**A search of crystals of space group P2/c that contain oxygen for a target band gap**

In this example we ask which of 9 crystals of space group P2/c that contain oxygen has a band gap of 3.32 eV, within 0.10 eV. The band gap is calculated for one candidate at a time, using PBEsol in CP2K 2026.2. The geometry of each crystal was fixed in advance by a relaxation with PBE. Before we begin, we collect the known values of mean atomic mass for all candidates in a table.

```
candidate	mean atomic mass (u)
ZnWO4	52
ScTaO4	48
YTaO4	56
ZnSeO4	35
LaTaO4	64
LuNbO4	55
LuTaO4	70
MgWO4	45
ZnTeO4	43
```

To choose among the candidates, we can draw on earlier results for crystals of space group P2/c that contain oxygen. In these, crystals with a higher mean atomic mass mostly have a larger band gap.

For the first run we choose YTaO4, and obtain 3.99 eV.

Since the value is too high, the next candidate should have a lower mean atomic mass. We take ZnWO4 (52 u) and find 2.80 eV.

A linear estimate from the last two results suggests a mean atomic mass of roughly 54 u. Among those left, LuNbO4 is the nearest, at 55 u. Its result is 3.28 eV.

This crystal meets the target within the tolerance, which concludes the search.